Here the question is which of 10 films with (001) faces that contain silicon reaches a work function of 4.325 eV, within 0.040 eV. We answer it by calculating one candidate after another with r2SCAN in VASP. The table below collects the mean nearest-neighbour distance of every candidate, taken from earlier calculations.

| candidate | crystal structure | film | mean nearest-neighbour distance (Å) |
|---|---|---|---|
| W2MoSi6(001) | C222 | 6.6 Å | 2.5123 |
| Ta2NbSi6(001) | C222 | 6.6 Å | 2.5997 |
| NbIrSi(001) | Pnma | 14.5 Å | 2.4840 |
| CrMoSi2(001) | P2_1 | 9.4 Å | 2.3917 |
| LaNiSi2(001) | Cmcm | 8.2 Å | 2.5167 |
| IrSi(001) | P2_13 | 9.5 Å | 2.4200 |
| TiNbSi4(001) | C2/m | 21.5 Å | 2.4838 |
| ZrSi(001) | Pnma | 7.9 Å | 2.5644 |
| LaSi(001) | Pnma | 9.0 Å | 2.7773 |
| YbSi(001) | Cmcm | 11.5 Å | 2.7169 |

Earlier results indicate that, within films with (001) faces that contain silicon, the work function is mostly smaller where the mean nearest-neighbour distance is larger. This trend guides the selection.

For the first candidate, YbSi(001), the calculation gives 3.478 eV.

Since the value is too low, the search moves to TiNbSi4(001), whose mean nearest-neighbour distance is smaller at 2.4838 Å. Its result is 4.429 eV.

The last two results, joined by a straight line, reach the target at a mean nearest-neighbour distance of about 2.5093 Å. Next comes W2MoSi6(001), the closest left at 2.5123 Å, which gives 4.162 eV.

The linear estimate from the two latest results points to a mean nearest-neighbour distance near 2.4949 Å. The closest remaining candidate is NbIrSi(001), at 2.4840 Å, which yields 4.273 eV.

This search ends without success. Judging by the guiding rule and the results to date, the wanted crystal should show a mean nearest-neighbour distance from 2.4838 Å to 2.4840 Å. The candidates not yet tried all lie outside that interval. The closest value comes from NbIrSi(001): 4.273 eV.